# Films that contain phosphorus: picking a crystal with the desired electron affinity

The question is which of these 13 films that contain phosphorus has an electron affinity of 3.84 eV, within 0.06 eV. The electron affinity is calculated with PBE in Quantum ESPRESSO, one candidate at a time. Here is the band gap of each candidate, taken from earlier calculations:

```
candidate          crystal structure    film  band gap (eV)
Al2AsP(11-20)                    R3m   9.9 Å           0.90
Ga3AsPN(11-20)                  P3m1   5.6 Å           0.82
Al4GaP5(11-20)                   R3m   7.8 Å           1.39
Ga2SbP(100)                   Pmn2_1   6.2 Å           0.67
Ga2PN(11-20)                    P3m1   3.6 Å           2.30
VPO4(100)                        I-4   7.9 Å           0.41
GaInSbP(11-20)                  P3m1   8.5 Å           0.92
Ga5AsP4(010)                      Cm   7.9 Å           1.25
AlGa2P3(100)                  Cmc2_1  17.5 Å           1.59
Al3AsP2(100)                  Pmn2_1   5.9 Å           0.38
Al2Ga3As4P(11-20)                R3m   6.0 Å           0.39
Hg2PBr(11-20)                    R3m   4.3 Å           2.03
Ga2AsP(100)                   Pmn2_1   4.0 Å           1.92
```

Earlier results for films that contain phosphorus show that those with a larger band gap mostly have a smaller electron affinity. That guides the choice of the next candidate.

The first candidate is Ga2SbP(100), with an electron affinity of 4.54 eV. Too high. The next candidate is Ga5AsP4(010), whose band gap is larger at 1.25 eV, and it gives 4.04 eV. A linear estimate from the last two points places the target near a band gap of 1.48 eV. The nearest candidate left is Al4GaP5(11-20) (1.39 eV), which gives 4.30 eV. The result for Al4GaP5(11-20) moved away from the target, against the rule of thumb, so the band gap is not all that matters here. The search goes on. To bring the value down, the next candidate has a larger band gap: Ga2AsP(100) (1.92 eV). The result is 3.72 eV. Too low. The next candidate is AlGa2P3(100), whose band gap is smaller at 1.59 eV, and it gives 3.84 eV. This is close enough to 3.84 eV, and the search ends here after five runs.